I wanted one of 13 crystals that contain manganese with a formation energy of -1.62 eV/atom, within 0.08 eV/atom. The candidates were calculated one by one with PBE in VASP. Earlier calculations give the following mean nearest-neighbour distance for the candidates:

<table>
<tr><th>candidate</th><th>structure</th><th>mean nearest-neighbour distance (Å)</th></tr>
<tr><td>MnPtSb</td><td>half-Heusler</td><td>2.697</td></tr>
<tr><td>Mn3Cr3Bi2</td><td>P-6m2</td><td>2.490</td></tr>
<tr><td>Mn2Ni6Pd3Pt</td><td>Pmm2</td><td>2.580</td></tr>
<tr><td>MgMnO2</td><td>P3m1</td><td>2.014</td></tr>
<tr><td>MnCoSb4</td><td>P2/m</td><td>2.571</td></tr>
<tr><td>ScMnAu2O4</td><td>P-3m1</td><td>2.070</td></tr>
<tr><td>Mn2PI</td><td>Cm</td><td>2.530</td></tr>
<tr><td>MnSnO4</td><td>Cmmm</td><td>1.944</td></tr>
<tr><td>MnFePd</td><td>I4mm</td><td>2.562</td></tr>
<tr><td>CaMn2Pb2</td><td>I4/mmm</td><td>2.914</td></tr>
<tr><td>MnGaCuPt</td><td>F-43m</td><td>2.643</td></tr>
<tr><td>Ba2MnNiO6</td><td>P4/mmm</td><td>2.107</td></tr>
<tr><td>MnW3</td><td>R-3m</td><td>2.686</td></tr>
</table>

Earlier results for crystals that contain manganese show that a larger mean nearest-neighbour distance mostly goes with a higher formation energy, so that's a useful guide for picking the next candidate. I started with MnW3, which gives 0.10 eV/atom. Too high. Moving to a smaller mean nearest-neighbour distance, the next candidate is ScMnAu2O4 (2.070 Å), which gives -1.63 eV/atom. This crystal fits -1.62 eV/atom, which means the search is over after two runs.